Finding a crystal with a wanted band gap among crystals that contain arsenic

Among 13 crystals that contain arsenic, which reaches a band gap of 4.789 eV to within 0.060 eV? Calculations with VASP at the r2SCANh level, one crystal at a time, decide it. Relaxation of the structures was done earlier with PBE.

Known values of the mean atomic mass for the candidates:

| candidate | structure | mean atomic mass (u) |
|---|---|---|
| ZnSnAs2 | I-42d | 83.5 |
| Cs5Sr2As3 | I4/mmm | 106.5 |
| In4As3P | P-43m | 89.4 |
| Al4SbAs3 | P-43m | 56.8 |
| CaMgAsBr | Pmm2 | 54.8 |
| In4AsP3 | P-43m | 78.4 |
| In2AsP | P3m1 | 83.9 |
| In2AsP | P-4m2 | 83.9 |
| TaAsO5 | P4/nmm | 48.0 |
| In4AsP3 | Amm2 | 78.4 |
| AlIn3As4 | P-43m | 83.9 |
| Ga3AsP2 | Imm2 | 57.7 |
| InAs | wurtzite | 94.9 |

Earlier results show that, for crystals that contain arsenic, the band gap is mostly smaller when the mean atomic mass is higher. This guides which candidate comes next. The first candidate is InAs, with a band gap of 0.365 eV. Below the target, hence TaAsO5 next, whose mean atomic mass of 48.0 u is lower. Result: 4.786 eV. After two runs, TaAsO5 gives 4.786 eV and meets the target of 4.789 eV.